Adjustment of strain along [100] under uniaxial stress to reach a chosen uniaxial stress for TiTa5C6 (Cmmm)

Calculations with PET-MAD-S 1.6 in UPET 0.3.1 serve to establish the strain along [100] under uniaxial stress at which TiTa5C6 (Cmmm) attains a uniaxial stress of -10.138 GPa, within 0.900 GPa. The available runs are restricted to the settings -1.5, -0.75, +0.75 and +1.5 %.

The search starts at +0.75 %, where the result is 4.259 GPa.

It is known that more stretching needs more tensile stress. With the present value too high, the appropriate next setting is -0.75 %, and it gives -4.618 GPa.

From the last two runs, a linear estimate puts the target at approximately -1.68 %. The next run is therefore at -1.5 %, the nearest setting available, and gives -9.626 GPa.

This meets the target within the tolerance, and the search is concluded.